The target is a mean nearest-neighbour distance of 2.407 Å for SiGe (wurtzite), with a tolerance of 0.002 Å. The setting varied is strain along [0001] under uniaxial stress, and each point is calculated with PBE in GPAW 26.7.0. Calculations are available only at -3.6, -2.4, -1.2 and 0 %.

The first run, at -1.2 %, gives 2.422 Å. Because stretching a crystal usually moves its atoms apart, a value that is too high points to -3.6 % as the next setting. That run gives 2.391 Å. A linear estimate from the last two points gives about -2.4 %. The closest setting available, -2.4 %, gives 2.406 Å. The tolerance is met, and the search concludes.